Which of the hafnium vacancies has the wanted defect formation energy

Among 14 hafnium vacancies, we look for a defect formation energy of 16.206 eV, within 0.600 eV. Calculations with PBE in GPAW test the candidates one after another.

Each candidate has a known outward shift of the neighbours. These values come from earlier calculations and are listed below.

```json
[
  {"candidate": "HfTa2C3", "crystal structure": "P-3m1", "defect": "Hf vacancy, cell of 23 atoms", "mean outward shift of neighbours (Å)": 0.055},
  {"candidate": "HfMoC", "crystal structure": "Pnma", "defect": "Hf vacancy, cell of 23 atoms", "mean outward shift of neighbours (Å)": -0.022},
  {"candidate": "HfO2", "crystal structure": "–", "defect": "Hf vacancy, sheet, cell of 35 atoms", "mean outward shift of neighbours (Å)": 0.208},
  {"candidate": "Hf3TeS5", "crystal structure": "–", "defect": "Hf vacancy (6-fold site), sheet, cell of 26 atoms", "mean outward shift of neighbours (Å)": 0.318},
  {"candidate": "HfSeS", "crystal structure": "–", "defect": "Hf vacancy (next to 4 S and 2 Se), sheet, cell of 35 atoms", "mean outward shift of neighbours (Å)": 0.043},
  {"candidate": "Hf2Ti2P3", "crystal structure": "R3", "defect": "Hf vacancy (next to 6 P and 3 Ti), cell of 27 atoms", "mean outward shift of neighbours (Å)": -0.043},
  {"candidate": "Hf3GeO8", "crystal structure": "P-43m", "defect": "Hf vacancy, cell of 23 atoms", "mean outward shift of neighbours (Å)": 0.144},
  {"candidate": "Hf2SiSnO8", "crystal structure": "I-4m2", "defect": "Hf vacancy (8-fold site), cell of 23 atoms", "mean outward shift of neighbours (Å)": 0.282},
  {"candidate": "HfNbC2", "crystal structure": "Pmmn", "defect": "Hf vacancy, cell of 31 atoms", "mean outward shift of neighbours (Å)": 0.064},
  {"candidate": "HfFe2", "crystal structure": "cubic Laves", "defect": "Hf vacancy, cell of 23 atoms", "mean outward shift of neighbours (Å)": -0.037},
  {"candidate": "HfC", "crystal structure": "P6_3mc", "defect": "Hf vacancy (site 1 of 2), cell of 31 atoms", "mean outward shift of neighbours (Å)": 0.149},
  {"candidate": "Hf5Ga3", "crystal structure": "P6_3/mcm", "defect": "Hf vacancy (15-fold site), cell of 31 atoms", "mean outward shift of neighbours (Å)": -0.011},
  {"candidate": "Cs2HfI6", "crystal structure": "Fm-3m", "defect": "Hf vacancy, cell of 35 atoms", "mean outward shift of neighbours (Å)": -0.034},
  {"candidate": "HfTiS4", "crystal structure": "Pc", "defect": "Hf vacancy, cell of 23 atoms", "mean outward shift of neighbours (Å)": 0.153}
]
```

For hafnium vacancies, earlier results help. When the outward shift of the neighbours is larger, the defect formation energy is mostly higher as well. The choice follows this trend.

First up: the Hf vacancy in HfSeS, with a defect formation energy of 8.184 eV. This falls short. A larger outward shift of the neighbours should help, so the Hf vacancy in HfO2 is tried. Its outward shift of the neighbours is 0.208 Å, its result 16.067 eV. Close enough. This is the crystal with a result near 16.206 eV, and no more candidates are needed.